### Tuning the film height of TaNbPdS6 (single layer) by biaxial strain in its plane

The question is which biaxial strain in its plane brings the film height of TaNbPdS6 (single layer) to 3.435 Å, with a tolerance of 0.007 Å. It is answered with SevenNet-0 calculations in SevenNet. Only the following settings can be computed: 0, +1, +2 and +4 %.

A first run at 0 % yields 3.576 Å.
The first run used the setting at one end of the range. Its value was too high. Only settings on one side are left, so +1 % is next. It gives 3.545 Å.
From a straight line through the two latest points, the target lies at about +4.5 %. At +4 %, the nearest setting, the result is 3.439 Å.
The result lies close enough to the target of 3.435 Å, so no further run is needed.